A crystal with an ionisation energy of 4.29 eV, within 0.06 eV, was searched for among 12 films that contain barium. To this end, the ionisation energy was computed with VASP, using HSE06, for one candidate at a time. The structures used here were obtained from a preceding relaxation with PBEsol.

For each candidate, the band gap obtained in earlier calculations is summarized in the table below.

| candidate | crystal structure | film | band gap (eV) |
|---|---|---|---|
| BaLiBi(11-20) | P-6m2 | 12.1 Å | 0.4 |
| Ba5P4(001) | Pnma | 8.4 Å | 1.2 |
| Ba2SrS3(100) | – | 11 Å, Ba at the surface | 2.7 |
| BaCdAsF(100) | P4/nmm | 13.1 Å | 1.7 |
| Ba2PbSe3(001) | – | 9 Å, Ba at the surface | 1.8 |
| Ra4Ba6Sr5S15(100) | – | 11 Å, Ra at the surface | 2.6 |
| BaS(110) | rock salt | 15.7 Å | 2.6 |
| BaTe(110) | rock salt | 12.3 Å | 1.9 |
| BaHfN2(11-20) | R3m | 5.5 Å | 1.0 |
| BaIF(100) | P4/nmm | 11.5 Å | 4.5 |
| Ba9GaIn2N9(0001) | – | 8 Å, In at the surface | 1.4 |
| BaSrTiO4(100) | I4mm | 9.8 Å | 3.2 |

Among films that contain barium, a larger band gap has been found in earlier results to go mostly with a higher ionisation energy, and the selection was guided accordingly.

A value of 3.25 eV was obtained for the first candidate, BaHfN2(11-20). The result lay below the target. Accordingly, a candidate with a larger band gap was selected, namely Ra4Ba6Sr5S15(100) (2.6 eV), which gave 4.12 eV. A straight line through the last two results put the target at a band gap of about 2.9 eV. Of the candidates left, Ba2SrS3(100) came nearest, at 2.7 eV, and gave 4.30 eV. This crystal is therefore the one that was sought, and the search was ended.